## Screening of films that contain nitrogen for a target ionisation energy

This section describes a search among 10 films that contain nitrogen for an ionisation energy of 5.43 eV (tolerance 0.08 eV). Candidates were calculated sequentially with r2SCAN in GPAW. For reference, the values of band gap obtained in earlier calculations are summarised below for all candidates.

```json
[
  {"candidate": "Al3AsPN(11-20)", "crystal structure": "P3m1", "film": "5.5 Å", "band gap (eV)": 0.99},
  {"candidate": "NaTaN2(11-20)", "crystal structure": "R-3m", "film": "9.3 Å", "band gap (eV)": 1.86},
  {"candidate": "CsCSN(100)", "crystal structure": "Pnma", "film": "7.9 Å", "band gap (eV)": 4.77},
  {"candidate": "BaCSNCl(010)", "crystal structure": "P2_1/m", "film": "9.3 Å", "band gap (eV)": 4.50},
  {"candidate": "Sc3InN4(100)", "crystal structure": "I4/mmm", "film": "4.5 Å", "band gap (eV)": 1.66},
  {"candidate": "KNO3(11-20)", "crystal structure": "R3m", "film": "11.0 Å", "band gap (eV)": 3.55},
  {"candidate": "Au4IN(100)", "crystal structure": "I-4m2", "film": "7.2 Å", "band gap (eV)": 0.97},
  {"candidate": "YScInN3(010)", "crystal structure": "Imm2", "film": "9.5 Å", "band gap (eV)": 1.66},
  {"candidate": "AlB2N3(010)", "crystal structure": "Cc", "film": "12.1 Å", "band gap (eV)": 3.05},
  {"candidate": "Al2InPN2(11-20)", "crystal structure": "P3m1", "film": "6.9 Å", "band gap (eV)": 0.82}
]
```

Earlier results for films that contain nitrogen show that those with a larger band gap mostly have a higher ionisation energy, and this trend was used to guide the choice of candidates.

For Al2InPN2(11-20), taken first, the result is 5.14 eV. Being below the target, this result points to a larger band gap. Al3AsPN(11-20), with 0.99 eV, was therefore calculated next and gives 5.44 eV. This is the crystal sought, identified after two runs.